A target ionisation energy among sheets that contain hafnium

Among 11 sheets that contain hafnium, we look for one with an ionisation energy of 5.77 eV within 0.05 eV, calculating the ionisation energy with PBE+D3(BJ) in VASP for one candidate at a time.

Previous calculations already determine the mean nearest-neighbour distance for every candidate, which the table summarises.

| candidate | form | mean nearest-neighbour distance (Å) |
|---|---|---|
| HfTeS | single layer | 2.6640 |
| HfSn2Se5S | single layer | 2.6420 |
| ZrHf3Se8 | 2 layers | 2.6693 |
| HfSn2SeS5 | single layer | 2.5677 |
| HfPtSe4 | single layer | 2.5737 |
| Hf4TiS10 | single layer | 2.5005 |
| HfSnSe4 | single layer | 2.6907 |
| ZrHf3N4Cl4 | 2 layers | 2.3180 |
| Hf2SnS6 | 2 layers | 2.5244 |
| ZrHf2Se3S3 | 2 layers | 2.5798 |
| ZrHf2TiS8 | 2 layers | 2.4926 |

Earlier results for sheets that contain hafnium show that those with a larger mean nearest-neighbour distance mostly have a lower ionisation energy. This guides the choice of candidates. We begin with Hf2SnS6, which gives 6.52 eV. Since the result is too high, the next candidate has a larger mean nearest-neighbour distance. We choose HfSnSe4 (2.6907 Å) and obtain 5.76 eV. This crystal is the one the search looks for, so it ends here.